The aim here is to find the strain along [110] under uniaxial stress at which the Fermi velocity of NbRu (P4/mmm) reaches 4.747 ×10⁵ m/s, within 0.010 ×10⁵ m/s. This is done with calculations using PBEsol in GPAW. Only a fixed set of settings is available for the runs, namely -2.4, -1.2, 0, +1.2 and +2.4 %.

Starting at 0 %, the calculated value is 4.659 ×10⁵ m/s. This is lower than the target. To see which direction helps, a second run is made at -1.2 %, with a result of 4.697 ×10⁵ m/s. A linear estimate from the last two runs gives about -2.8 %. The next run is therefore made at -2.4 %, the nearest available setting, and gives 4.748 ×10⁵ m/s. This result is close enough to the target of 4.747 ×10⁵ m/s, and the search stops after three runs.

All of these runs are collected in the following table, in the order they were carried out.

<table>
<tr><th>strain (%)</th><th>mean Fermi velocity (×10⁵ m/s)</th></tr>
<tr><td>0</td><td>4.659</td></tr>
<tr><td>-1.2</td><td>4.697</td></tr>
<tr><td>-2.4</td><td>4.748</td></tr>
</table>